For SiO2 (P6_3/mmc), we look for the strain along [11-20] under uniaxial stress at which the uniaxial stress comes to -3.005 GPa, allowing 0.400 GPa either way. We use r2SCAN in VASP 6.6.1 for each calculation. One practical point before we go on: calculations can be done only at -2.4, -1.2, +1.2 and +2.4 %.

The calculation at -1.2 % comes first and gives -1.943 GPa.

So far the value is too high. Here some physics helps: more stretching needs more tensile stress. Following that, we try -2.4 % and get -3.925 GPa. No setting hits the target of -3.005 GPa. It falls between the results for -2.4 % and -1.2 %, which sit next to each other, yet both miss by more than the tolerance. The nearest result comes from -2.4 %: -3.925 GPa. Drawing a straight line between the two gives an estimate of about -1.8 %.